### Matching a required volume per atom among crystals of space group P4/mmm

Which of 14 crystals of space group P4/mmm has a volume per atom of 16.76 Å³, within 0.20 Å³? The volume per atom is calculated with MACE-MPA-0 in MACE, one candidate at a time. Known values of the mean atomic mass for all candidates:

```
candidate  mean atomic mass (u)
MnNi6Pt5                  115.2
TiCdPd2                    93.3
Sr2LaBiO6                  61.9
Mg2ZnCdO4                  36.3
YGaN2                      46.7
Ti4Pd3Ir                   87.9
ErGa5Co                    82.1
HfCd2SnO6                  61.8
Ba2TaNbO6                  64.5
Gd2YSbC                   107.4
La2NiSiO6                  46.1
CaGeSn2O6                  44.6
ZrHfC2                     73.4
AlAgSn2O6                  46.8
```

Earlier results for crystals of space group P4/mmm show that those with a higher mean atomic mass mostly have a larger volume per atom. This guides the choice among the candidates. The first candidate is YGaN2, with a volume per atom of 12.82 Å³. Since the value lies below the target, ZrHfC2 is chosen next for its higher mean atomic mass of 73.4 u. It yields 12.89 Å³. The result is too low. A crystal with a higher mean atomic mass follows, Gd2YSbC at 107.4 u, and gives 24.01 Å³. The last two results, joined by a straight line, call for a mean atomic mass near 85.2 u. Among those left, Ti4Pd3Ir (87.9 u) is closest. It gives 15.61 Å³. A straight line through the last two results puts the target at a mean atomic mass of about 90.6 u. Of the crystals left, TiCdPd2 comes nearest (93.3 u) and gives 17.03 Å³. The search ends without a match. From the results so far and the rule that guided the search, the wanted crystal should have a mean atomic mass between 87.9 u and 93.3 u, yet no untried candidate falls in that range. The closest result was 17.03 Å³, for TiCdPd2.